We sought, among 12 crystals that contain sodium, a crystal with a band gap of 3.18 eV to within 0.20 eV. Candidates were calculated one after another with vdW-DF-C09 using SIESTA 5.4.2. Below, each candidate is listed together with its known mean atomic mass.

| candidate | mean atomic mass (u) |
|---|---|
| NaCNO (R3m) | 16.25 |
| NaGaSe2 (R-3m) | 62.66 |
| NaN3 (R-3m) | 16.25 |
| NaAg3I4 (P-43m) | 106.78 |
| NaN3 (C2/m) | 16.25 |
| NaGaO2 (R-3m) | 31.18 |
| KNaZn2F6 (Fm-3m) | 30.68 |
| Na2SnH6O6 (R-3) | 17.78 |
| NaSr2SiI (P4mm) | 70.64 |
| Na2La2SbCl5 (I4/mmm) | 62.28 |
| NaScTi2O6 (P4/mmm) | 25.97 |
| NaCl (rock salt) | 29.22 |

Among crystals that contain sodium, a higher mean atomic mass has mostly been found together with a smaller band gap in earlier results, and the selection of candidates was guided accordingly. The search started with NaN3 (R-3m), whose band gap comes out as 3.74 eV. As the result exceeds the target, we turned to a crystal with a higher mean atomic mass, namely NaScTi2O6 (25.97 u), which yields 1.41 eV. A straight line through the two most recent results meets the target at a mean atomic mass near 18.59 u. The nearest remaining candidate, Na2SnH6O6 with 17.78 u, gives 3.14 eV. This agrees with the target of 3.18 eV within the tolerance, so this crystal is the one sought, identified after three runs.